This memo describes a search for the biaxial strain in the (001) plane at which BaSrZrTiO6 (F-43m) has a band gap of 4.608 eV, within 0.020 eV. Each run is a calculation with GLLB-SC in GPAW. The calculations were performed on crystal structures previously relaxed with r2SCAN. Calculations can be run only at the following settings: -2, -1, 0, +1 and +2 %.

We start at -2 %, which gives 4.783 eV. The starting setting sat at the edge of what is available, and the value it produced is too high. That leaves only settings on one side. Running -1 % next gives 4.769 eV. The result moved toward the target but did not reach it. Continuing in the same direction, the run at +1 % gives 4.659 eV. A straight line through the last two runs reaches the target at about +1.9 %. The nearest available setting is +2 %, which gives 4.566 eV. Between +1 % and +2 %, two adjacent settings, the result passes through 4.608 eV, yet neither setting lands within the tolerance. The closest result is 4.566 eV, from +2 %. A linear estimate places 4.608 eV at roughly +1.5 %.